To find an elastic constant C12 of 65.7 GPa, within 5.0 GPa, among 10 crystals of three elements, we evaluate the candidates one at a time with SevenNet-0+D3(BJ) in SevenNet.

The following table reports the mean nearest-neighbour distance of each candidate as known from earlier calculations.

| candidate | mean nearest-neighbour distance (Å) |
|---|---|
| Al2SeS (R3m) | 2.372 |
| ZrCdO3 (R3c) | 2.110 |
| Hg2ICl (I4mm) | 2.585 |
| GaAlAs2 (R3m) | 2.453 |
| Hf3Se2S4 (P-3m1) | 2.565 |
| Lu4P2O3 (P-6m2) | 2.349 |
| Zn2HgO3 (R3) | 2.032 |
| HfSi5N8 (F-43m) | 1.861 |
| Bi3SbS6 (R3m) | 2.756 |
| In2SeS (P-3m1) | 2.598 |

Among crystals of three elements, a larger mean nearest-neighbour distance mostly goes with a lower elastic constant C12, as earlier results show. The search uses this to pick candidates. The first candidate is HfSi5N8, and its elastic constant C12 is 274.8 GPa. The value lies above the target, and In2SeS, with a larger mean nearest-neighbour distance of 2.598 Å, comes next. The calculation yields 35.5 GPa. The linear estimate from the two latest results points to a mean nearest-neighbour distance near 2.505 Å. The closest remaining candidate is GaAlAs2, at 2.453 Å, which yields 50.0 GPa. The last two results, joined by a straight line, reach the target at a mean nearest-neighbour distance of about 2.296 Å. Next comes Lu4P2O3, the closest left at 2.349 Å, which gives 67.0 GPa. This crystal fits the target of 65.7 GPa, and the search concludes after four runs in total.